The question is which strain along [001] under uniaxial stress gives NbC (rock salt) a density of 7.62 g/cm³, within 0.01 g/cm³. Runs at several settings with SevenNet-0 in SevenNet answer it. For reference, the available settings are -0.75, 0, +0.75 and +1.5 %, and no others.

The first run, at +0.75 %, gives 7.59 g/cm³.

The current value is too low. From physics, stretching a crystal usually lowers its density, so the search steps to 0 %. This gives 7.62 g/cm³. This falls within the tolerance, so the search is complete.